# Finding the share of As replaced by P that gives AlGaIn2As4 (P-42m) a chosen band gap

Target: a band gap of 1.71 eV for AlGaIn2As4 (P-42m), within 0.06 eV. The setting to vary is the share of As replaced by P. All runs use G0W0@PBE in VASP. The structures used here come from an earlier relaxation with r2SCAN. Settings are fixed in advance. They are 0, 25, 50, 75 and 100 %, and runs are possible at these only.

First run: at 75 %, the value is 1.58 eV. The value is below the target. One run does not show which way to go. So a second run is made at 100 %, giving 1.88 eV. 75 % and 100 % are neighbouring settings. The target of 1.71 eV lies between their results. Neither result is within the tolerance. The closest is 75 %, at 1.58 eV. A straight line between the two results reaches the target at about 86 %.